# Crystals that contain platinum: search for a given transverse speed of sound

To find which of 11 crystals that contain platinum reaches a transverse speed of sound of 2.3 km/s within 0.1 km/s, we ran PET-MAD-S 1.6 calculations in UPET, one candidate at a time. Each candidate's volume per atom had been calculated earlier. These values are given below.

```
candidate      structure  volume per atom (Å³)
PdPtBr8             Imm2                 27.49
Ag2Pt3              C2/m                 16.11
PtWGe2           Heusler                 15.04
PtSnSe4             Imma                 25.77
Ti2PtIrSi4            Pm                 14.55
K2PtF4            P4/mmm                 18.20
Pd3PtSi2Ge2           Pm                 15.57
InPt6As           P4/mmm                 15.80
CuPt2W            P4/mmm                 14.46
Ag3Pt             I4/mmm                 16.69
BaPt2        cubic Laves                 21.27
```

Among crystals that contain platinum, a larger volume per atom had mostly gone with a lower transverse speed of sound in earlier results, and we chose candidates accordingly.

For Ag2Pt3, the first candidate, the result was 1.6 km/s.

This was too low, so a crystal with a smaller volume per atom came next: CuPt2W, whose volume per atom is 14.46 Å³. It gave 2.5 km/s.

The last two results, on a straight line, pointed to a volume per atom of about 14.83 Å³. Among those left, PtWGe2 (15.04 Å³) was nearest. Its result was 2.2 km/s.

The result was within the tolerance, and the search ended with this crystal.